The volume per atom of Sr2CaO3 (P-3m1) depends on the biaxial strain in the (0001) plane. Target: 15.357 Å³, tolerance 0.040 Å³. Each run is a rigid-ion Morse calculation in LAMMPS. Runs are possible at -2.4, -1.2, 0, +1.2 and +2.4 % only.

At 0 %, the first calculation gives 15.783 Å³. The value so far is too high. Since stretching a crystal usually gives it more volume, the next setting is -1.2 %. It gives 15.587 Å³. The last two points, joined by a straight line, hit the target near -2.6 %. Next run: -2.4 %. Result: 15.382 Å³. This is within the tolerance. The search ends after three runs.